This section looks among 11 crystals of four elements for one whose elastic constant C11 lies within 10.0 GPa of 156.3 GPa. Each candidate was calculated in turn with LDA in VASP. The table below lists the mean nearest-neighbour distance of each candidate, taken from earlier calculations.

| candidate | structure | mean nearest-neighbour distance (Å) |
|---|---|---|
| GaB2SbAs2 | P3m1 | 2.18 |
| Cs2SnPbI6 | P4/m | 3.22 |
| ZrGe2SnO6 | P4/mmm | 2.17 |
| CaMgFeH6 | F-43m | 1.73 |
| Cs2NaBiF6 | Fm-3m | 2.41 |
| CsBa2PCl2 | P-6m2 | 3.21 |
| CaNbSO2 | P4/mmm | 2.23 |
| Al3In3As5P | P3m1 | 2.47 |
| Ba2AgAuBi2 | P-6m2 | 3.06 |
| MnCoAgSn | F-43m | 2.66 |
| YSc2GaN4 | P4/mmm | 2.11 |

The choice was guided by earlier results for crystals of four elements, in which a larger mean nearest-neighbour distance mostly came with a lower elastic constant C11.

I began with ZrGe2SnO6, which gave 281.5 GPa.

This is too high, so I turned to a crystal with a larger mean nearest-neighbour distance: MnCoAgSn, whose mean nearest-neighbour distance is 2.66 Å. It gave 151.3 GPa.

Its value matches the target of 156.3 GPa within the tolerance, so this is the crystal I was looking for.